# Setting the volume per atom to obtain a target pressure for NbC (rock salt)

Using VASP and PBE, we look for the volume per atom at which the calculated pressure of NbC (rock salt) equals −0.1 GPa, allowing a deviation of 1.0 GPa. The set of possible settings is fixed: runs can be made at 9.727, 10.068, 10.488, 10.648, 10.654, 10.711, 10.934, 11.261 and 11.38 Å³, but not at any other value.

A first run at 10.068 Å³ gives a value of 42.4 GPa. Our current result is too high, and we know that a smaller volume means a higher pressure. This tells us which side of the range to search, and the next run, with 10.648 Å³, gives 18.7 GPa. The linear estimate based on the last two runs is about 11.108 Å³. Since 11.261 Å³ is the nearest setting we have, we run there and find −0.5 GPa. This lies within the tolerance of the target, so the search ends here.